Matching a required effective electron mass within a set of crystals that contain barium

Among 8 crystals that contain barium, one with an effective electron mass of 0.52 mₑ (within 0.01 mₑ) is sought. Candidates are calculated one after the other with revTPSS in VASP. The structures used were not relaxed with the present method but had been relaxed earlier with PBE. The following table lists the previously calculated minimum direct gap of each candidate.

| candidate | minimum direct gap (eV) |
|---|---|
| BaSrTi2O6 (Pm) | 2.68 |
| Ba2TiPbO6 (Fm-3m) | 1.41 |
| BaSrF4 (R-3m) | 6.93 |
| Ba3Zr2HfO9 (P-3m1) | 3.57 |
| CsBa2AsCl2 (P-6m2) | 1.25 |
| BaZn4Pb7S12 (Pm) | 1.64 |
| BaSrHf2O6 (P4/mmm) | 3.96 |
| BaCa7Zn4S12 (Pm) | 2.36 |

Previous results on crystals that contain barium were used as a guide. For these, a larger minimum direct gap has mostly been accompanied by a larger effective electron mass.

The first candidate is BaSrTi2O6, for which an effective electron mass of 0.74 mₑ is obtained.

To bring the result down, CsBa2AsCl2 was tried, having a smaller minimum direct gap of 1.25 eV. It gives 0.36 mₑ.

From a straight line through the two most recent results, a minimum direct gap of about 1.85 eV is expected to meet the target. BaZn4Pb7S12, with 1.64 eV, is nearest among those left and yields 0.30 mₑ.

For BaZn4Pb7S12, the result went the wrong way despite its minimum direct gap. Other factors besides minimum direct gap clearly play a part, so further candidates are calculated. To bring the result up, BaCa7Zn4S12 was tried, having a larger minimum direct gap of 2.36 eV. It gives 0.52 mₑ.

This crystal is thus the one that was sought, found after four runs.